The question is at which strain along [110] under uniaxial stress the density of ZrWTe8 (P422) reaches 7.424 g/cm³, within 0.005 g/cm³. Calculations with PBEsol in VASP answer it. Each run must use one of the settings 0, +0.8, +1.6 and +2.4 %.

The first run, at 0 %, gives 7.454 g/cm³. It is known that stretching a crystal usually lowers its density. The value reached so far is too high. The next run therefore uses +0.8 %. Its result is 7.421 g/cm³.

This value counts as a match for the target of 7.424 g/cm³. The search ends here. The exact target of 7.424 g/cm³ corresponds to roughly +0.727 %. This follows from interpolation between the runs.